### Adjusting biaxial strain in the (11-20) plane to reach a specified volume per atom in SiGe5 (P3m1)

Which biaxial strain in the (11-20) plane gives SiGe5 (P3m1) a volume per atom of 23.056 Å³, to within 0.040 Å³? This is determined by calculations with PBEsol in VASP. The choice of setting is restricted to 0, +0.75, +1.5 and +2.25 %.

A first calculation at +1.5 % yields 22.794 Å³. The result so far is too low, and stretching a crystal usually gives it more volume. This points to +2.25 %. Result: 23.069 Å³. This matches the target within tolerance. Two runs in total. An interpolation between the runs gives about +2.215 % for exactly 23.056 Å³.